# Looking for the strain along [010] under uniaxial stress that gives LuTaO4 (P2/c) the wanted density

Goal for LuTaO4 (P2/c): find the strain along [010] under uniaxial stress at which its density reaches 9.687 g/cm³, within 0.005 g/cm³. We calculate this with r2SCAN in VASP. The available settings are limited to 0, +0.5, +1 and +1.5 %, and the answer must be sought among these.

Run 1 at 0 % gives 9.719 g/cm³. +1 % is the next setting to try, since the current value is too high and stretching a crystal usually lowers its density. It comes out at 9.656 g/cm³. Going by a linear estimate, about +0.51 %. The nearest setting is +0.5 %, giving 9.688 g/cm³. Close enough to 9.687 g/cm³, so we're done.